Finding a crystal with a target elastic constant C12 among crystals that contain yttrium

We searched 16 crystals that contain yttrium for one with an elastic constant C12 of 53.25 GPa, to within 5.00 GPa. Candidates were calculated one after the other with MACE-MPA-0 in MACE 0.3.16. The table below gives the formation energy for each candidate, as obtained in earlier calculations.

\begin{tabular}{lr}
\hline
candidate & formation energy (eV/atom) \\
\hline
Y2PBr3 (P4/mmm) & -1.602 \\
LaYSc2O6 (Fm-3m) & -3.351 \\
YAl2BiO6 (P-3m1) & -2.743 \\
YNbBe2Si2 (P-3m1) & -0.533 \\
LaYIn2O6 (P3m1) & -2.552 \\
Lu3YZr4Hf8 (P-6m2) & 0.064 \\
YGaCu2O4 (P-3m1) & -1.875 \\
Y2PdO4 (I4/mmm) & -2.697 \\
CsYHf2O6 (P4/mmm) & -3.251 \\
YScIn2O6 (R3) & -2.682 \\
KYMgN2 (P-4m2) & -0.615 \\
Gd2YO2 (I4/mmm) & -2.240 \\
YNbSi4 (I4/mmm) & -0.104 \\
LaYCO (R3m) & -1.686 \\
YAl2InO6 (P-3m1) & -2.885 \\
Y2GaInS6 (P-6m2) & -1.248 \\
\hline
\end{tabular}

For crystals that contain yttrium, earlier results indicate that the elastic constant C12 is mostly lower where the formation energy is higher. The choice of candidates follows this trend.

The search begins with YAl2BiO6. Its elastic constant C12 is 130.76 GPa. This is above the target, so we turned to YNbBe2Si2, whose formation energy of -0.533 eV/atom is higher. Its result is 55.03 GPa. This crystal satisfies the target of 53.25 GPa, which ends the search.